Find one of 13 crystals that contain zirconium whose bulk modulus is 162.82 GPa, within 7.00 GPa. You compute the candidates one after another using PET-OMat-S in UPET 0.3.1.

Previous calculations supply the mean nearest-neighbour distance of all candidates, listed below.

| candidate | structure | mean nearest-neighbour distance (Å) |
|---|---|---|
| ZrHfIn6 | I4mm | 3.11 |
| ZrTaSi2 | P2_1/m | 2.56 |
| ZrHfNb2N4 | Pmm2 | 2.25 |
| ZrGaAu | half-Heusler | 2.73 |
| Zr3HfAl4N8 | P-3m1 | 2.14 |
| Zr2HfVN4 | Pmm2 | 2.21 |
| Zr5HfN8 | I-4 | 2.07 |
| Mg4ZrSi2SnN8 | P1 | 1.88 |
| ZrNbSi2 | P2_1/m | 2.56 |
| Zr2Si3Pb | C2/m | 2.62 |
| ZrTiSi2 | Pmmm | 2.70 |
| ZrHfMo4N6 | P3m1 | 2.20 |
| Zr3WN4 | Pm-3m | 2.26 |

Among crystals that contain zirconium, those with a larger mean nearest-neighbour distance mostly have a lower bulk modulus in earlier results, and this guides our choice. For Zr3HfAl4N8, the first candidate, you obtain 226.89 GPa. Too high, so you choose ZrNbSi2, whose mean nearest-neighbour distance is larger at 2.56 Å. The calculation gives 160.32 GPa. That matches the target of 162.82 GPa, and the search ends after two runs.